Which of 10 crystals of space group Pmmm that contain sulfur has a maximum zone-centre phonon frequency without LO shift of 341.82 cm⁻¹, to within 3.00 cm⁻¹? The maximum zone-centre phonon frequency without LO shift is calculated for one candidate at a time, with PET-MAD-S 1.6 in UPET 0.3.1.

The following table gives the mean nearest-neighbour distance for each candidate, as found in earlier calculations.

| candidate | mean nearest-neighbour distance (Å) |
|---|---|
| CdHg2SnS4 | 2.7557 |
| Pb4Se3S | 3.0471 |
| Ge4SeS3 | 2.7194 |
| Hg4SeS3 | 2.7649 |
| Cd2Sn2Te3S | 2.9632 |
| Ge4Se3S | 2.7755 |
| Ge3SnS4 | 2.7246 |
| Mg2Sn2Te3S | 2.9440 |
| Na6CS | 2.5781 |
| Pb4SeS3 | 2.9973 |

Previous work on crystals of space group Pmmm that contain sulfur shows that a larger mean nearest-neighbour distance mostly comes with a lower maximum zone-centre phonon frequency without LO shift, which gives us a sensible order in which to try the candidates.

1. Our first candidate, Pb4SeS3, gives 215.86 cm⁻¹.
2. The value lies below the target, and the next choice is therefore Na6CS, with a smaller mean nearest-neighbour distance of 2.5781 Å. Its result is 343.66 cm⁻¹.

That matches the target of 341.82 cm⁻¹ within the tolerance, and the search is complete after two runs.